## Screening of crystals of three elements for a given band gap

The search covers 10 crystals of three elements. Band gap is calculated successively with HSE06@PBE in GPAW until a value within 0.200 eV of 5.268 eV is found. The calculations use structures previously relaxed with r2SCAN.

Known values of mean atomic mass for all candidates:

<table>
<tr><th>candidate</th><th>mean atomic mass (u)</th></tr>
<tr><td>Cs2TeI6 (Fm-3m)</td><td>128.31</td></tr>
<tr><td>Cd4Te3Se (P-43m)</td><td>113.93</td></tr>
<tr><td>TaRhO4 (I4_1md)</td><td>57.98</td></tr>
<tr><td>Ga2HgS4 (I-42m)</td><td>66.90</td></tr>
<tr><td>Zn5HgTe6 (P3m1)</td><td>107.76</td></tr>
<tr><td>Tl6Br5Cl (C2/m)</td><td>138.44</td></tr>
<tr><td>BaZrO3 (I4/mcm)</td><td>55.31</td></tr>
<tr><td>K3TaO8 (I-42m)</td><td>35.52</td></tr>
<tr><td>Ca2AsI (P3m1)</td><td>70.49</td></tr>
<tr><td>CsSnI3 (cubic perovskite)</td><td>126.46</td></tr>
</table>

In earlier results for crystals of three elements, mean atomic mass and band gap mostly move in opposite directions: a higher mean atomic mass means a smaller band gap. This informs which candidate is tried.

The first candidate is Cd4Te3Se. Its band gap is 1.242 eV. Since the value is below the target, K3TaO8 is chosen for its lower mean atomic mass (35.52 u). Result: 5.511 eV. Since the value is above the target, BaZrO3 is chosen for its higher mean atomic mass (55.31 u). Result: 5.024 eV. No untried candidate has a mean atomic mass in the interval from 35.52 u to 55.31 u, which is where the results so far and the search rule place the wanted crystal. The search therefore ended without finding it. The closest result was 5.511 eV, obtained for K3TaO8.